Tuning the birefringence of HfSiO4 (I4_1/amd) through the biaxial strain in the (001) plane

To find the biaxial strain in the (001) plane at which HfSiO4 (I4_1/amd) has a birefringence of 0.0643, within 0.0010, a series of PBEsol calculations was run in the unnamed plane-wave code. Only the settings 0, +1, +2 and +3 % were available for the runs.

At 0 %, the first calculation gives a value of 0.0582. The opening run sat at one end of the available settings, and the value it produced was too low. The remaining candidates all lie on one side, so +2 % comes next. Its result is 0.0713.

A linear estimate from the last two results places the target near +0.9 %, so the next run is at +1 %, the closest available setting. It yields 0.0648. This meets the target of 0.0643 within the tolerance, so the search stops after three runs.